**Tuning the lattice parameter c of ZnAlGaSe4 (I-4) by pressure**

We determine the pressure for which the lattice parameter c of ZnAlGaSe4 (I-4) comes to 10.84 Å, within 0.01 Å, by a sequence of calculations with PET-OMat-S+D3(BJ) in UPET 0.3.1. At settings other than 0, 0.5, 1 and 2 GPa, no runs could be done.

At 1 GPa, the first calculation yields 10.81 Å. It is known that pressure usually shortens the lattice parameters. With the current value too low, the search therefore moves to 0 GPa, where the result is 10.87 Å.

A straight line fitted through the two latest points meets the target near 0.50 GPa. The closest setting available, 0.5 GPa, yields 10.84 Å. This lies within the tolerance, and the search ends after three runs.